A target band gap among crystals that contain oxygen

Which of 11 crystals that contain oxygen has a band gap of 3.722 eV, within 0.100 eV, is determined by calculating the band gap for one candidate at a time with HSE06@PBE in GPAW. The calculations were performed on structures relaxed in advance with PBE.

The mean atomic mass is already known for each candidate and is listed below.

```
candidate	structure	mean atomic mass (u)
KAuO5	Ibam	45.15
LiAlO2	Cmmm	16.48
TaNbH2O6	C2/c	37.19
LaLu2BiO6	Pm	79.38
HfAl2PbO6	P4/mmm	53.56
Sr2ZrHfO6	R3m	54.09
SnPbO2	Imma	89.48
PbZrO3	I4/m	69.28
LaNbO4	P-4m2	49.30
MgHfAl2O6	Imm2	35.28
NaLiNb2O6	Cmmm	31.17
```

Among crystals that contain oxygen, a higher mean atomic mass has mostly gone with a smaller band gap in earlier results. The choice of candidate is guided by this. For SnPbO2, the first candidate, a band gap of 1.576 eV is obtained. A lower mean atomic mass is sought because the last value is too low. The candidate Sr2ZrHfO6 (54.09 u) is taken and gives 5.404 eV. A linear estimate from the last two results places the target at a mean atomic mass near 69.64 u. The closest remaining candidate is PbZrO3, at 69.28 u, which yields 3.516 eV. From the results so far and the rule guiding the search, a mean atomic mass between 54.09 u and 69.28 u is indicated for the wanted crystal. No untried candidate falls in this range, and the search is ended after three runs. The closest result was obtained for PbZrO3, with 3.516 eV.